Finding the thickness of a hydrogen-capped film with (001) faces that gives Sn (diamond) a chosen minimum direct gap

The aim is to find the thickness of a hydrogen-capped film with (001) faces at which the minimum direct gap of Sn (diamond) reaches 0.257 eV, within 0.060 eV. Calculations with PBE+D3(BJ) in CP2K answer this. The crystal structures had been relaxed with PBEsol before these calculations. The available runs cover the settings 6.5, 9.8, 13.1 and 16.4 Å. No other setting can be run.

The first run, at 13.1 Å, gives 0.469 eV.

This value is too high. A single run does not show which way to go, so a second run is made at 16.4 Å. It gives 0.256 eV. The result meets the target of 0.257 eV within the tolerance. No further run is needed, and the search ends after two runs.